Using r2SCAN calculations in VASP 6.6.1, one crystal at a time, we look among 8 crystals that contain zirconium for a c-axis phonon-limited electron mobility at 300 K of 157.2 cm²/(V s), within 6.0 cm²/(V s). Mobilities combine HSE06 bands (VASP) with GGA electron–phonon couplings (Quantum ESPRESSO).

From earlier calculations we have the band gap for each candidate. These values are shown below.

```
candidate        band gap (eV)
ZrSeO (P4/nmm)            1.01
Zr2CN4 (P-3m1)            2.33
ZrZnN2 (P3m1)             2.48
ZrHfN2O (I4mm)            2.19
ZrTeO (P4/nmm)            0.90
ZrSO (P4/nmm)             1.19
MgZrN2 (R-3m)             1.44
Zr2N2O (I4/mmm)           2.04
```

Earlier results for crystals that contain zirconium show that band gap and c-axis phonon-limited electron mobility at 300 K mostly move in opposite directions, so that a larger band gap tends to go with a smaller value of c-axis phonon-limited electron mobility at 300 K. We use this to guide the choice among the candidates.

For Zr2CN4, our first candidate, the result is 9.2 cm²/(V s). We are below the target and therefore move to a smaller band gap. For ZrSO, at 1.19 eV, we find 153.4 cm²/(V s). The result meets the condition, so this is the crystal sought, found after two runs.